Using PET-OMat-S in UPET, we look for the pressure that brings the mean nearest-neighbour distance of CaZrPd4Bi2 (R-3m) to 2.8066 Å, with a tolerance of 0.0020 Å. The available settings are limited to 0, 2, 4 and 8 GPa.

At 0 GPa, the first calculation yields 2.8258 Å. Our current value is too high, and pressure usually brings the atoms closer together. The search therefore moves to 2 GPa, which gives 2.8166 Å. A straight line through the last two runs reaches the target at about 4.2 GPa. The nearest setting available is 4 GPa, which gives 2.8077 Å. The result is close enough to the target, so we are done after three runs.